The question here is which of 11 crystals that contain zirconium has an effective electron mass of 0.615 mₑ to within 0.090 mₑ. We calculate the effective electron mass candidate by candidate with WC, using Quantum ESPRESSO. Before the calculations reported here, each structure was relaxed with PBEsol. For reference, the table below lists the band gap of each candidate, taken from earlier calculations.

```
candidate	structure	band gap (eV)
ZrHfTiGeO8	I-4	3.257
ZrHf2TiO8	I-4	3.434
ZrHfTiSiO8	I-4	3.193
Sr2ZrPbO6	P4/mmm	0.745
ZrGeO4	P-4m2	1.048
ZrSiO4	Cmmm	1.384
Zr2Pb3O7	I4/mmm	2.010
ZrHf2Si3O12	P1	4.751
ZrSnO4	Cmmm	2.109
ZrGeO4	Cmmm	1.338
Ba2ZrTiO6	P4mm	2.452
```

In earlier results for crystals that contain zirconium, candidates with a larger band gap mostly also had a larger effective electron mass, so we let the band gap steer the search.

Calculating ZrGeO4 (P-4m2) first, we find an effective electron mass of 0.255 mₑ. To bring the result up, we pick a crystal with a larger band gap, namely ZrSiO4 (1.384 eV), and obtain 0.572 mₑ. This is within the tolerance of the target value, so this crystal is the one we were looking for, found after two runs.